### A crystal with the wanted ionisation energy among films that contain arsenic

Among 10 films that contain arsenic, I look for one with an ionisation energy of 5.777 eV, within 0.040 eV, calculating one candidate at a time with HSE06 in the unnamed plane-wave code. Before these calculations, r2SCAN serves to relax the crystal structures. The band gap of each candidate is known from earlier calculations and appears in the table below.

| candidate | crystal structure | film | band gap (eV) |
|---|---|---|---|
| Al3InBAs5(11-20) | R3m | 5.9 Å | 0.6 |
| Ga2In3As3P2(11-20) | R3m | 8.2 Å | 1.8 |
| In2AgAsSe2(100) | I-4m2 | 10.7 Å | 0.2 |
| In6SbAs2P3(10-10) | P31m | 6.5 Å | 1.5 |
| Ga2AgAsSe2(100) | I-4m2 | 8.0 Å | 0.4 |
| In2CuAsSe2(100) | I-4m2 | 4.2 Å | 1.4 |
| CuSiAsS(11-20) | R3m | 7.5 Å | 1.2 |
| Al2CuAsSe2(100) | I-4m2 | 7.9 Å | 0.8 |
| CuPbAsO4(001) | P-1 | 15.0 Å | 2.9 |
| BaHfAs2(11-20) | R-3m | 8.0 Å | 0.8 |

I let earlier results for films that contain arsenic guide the choice. In those, the ionisation energy is mostly higher where the band gap is larger.

For Ga2AgAsSe2(100), the first candidate, the ionisation energy comes out at 4.767 eV. The result falls short, so a crystal with a larger band gap comes next. For CuSiAsS(11-20) (1.2 eV) I get 5.789 eV. It falls within the tolerance, so this crystal is the one, found after two runs.